Matching a required band gap within crystals of space group P2_1/m that contain nitrogen

This section searches 8 crystals of space group P2_1/m that contain nitrogen for a band gap of 2.1 eV ± 0.1 eV. Calculations use PBE in GPAW, one candidate at a time. Structure relaxation was carried out with PBEsol prior to the calculations reported here.

The candidates and their known mean atomic mass:

```
candidate  mean atomic mass (u)
HfSiGeN4                   47.9
Si2GeN4                    26.4
TaWMo2N2                   97.5
Ge2SiN4                    32.8
HfSi2N4                    41.5
Zr2TiN3                    45.4
Hf2GeN4                    69.4
Si2PbN4                    45.6
```

Earlier results for crystals of space group P2_1/m that contain nitrogen show that those with a higher mean atomic mass mostly have a smaller band gap. This guides the choice of candidates.

The first candidate is Si2GeN4. Its band gap is 3.7 eV. The value is too high. HfSiGeN4, whose mean atomic mass is higher at 47.9 u, is calculated next and gives 2.2 eV. Search complete: this crystal meets 2.1 eV.